We used Quantum ESPRESSO with PBE to work out which share of Al replaced by In gave Al3GaO6 (Cm) a mean nearest-neighbour distance of 1.891 Å, allowing 0.008 Å either way. Only the settings 0, 33.3, 66.7 and 100 % are admissible for the calculations.

The first run, at 0 %, gave 1.834 Å. That first run, at the outermost setting, gave a value that was too low. Nothing lay past it, so we went the other way to 33.3 %, and the result was 1.891 Å. That landed within the tolerance, which ended the search.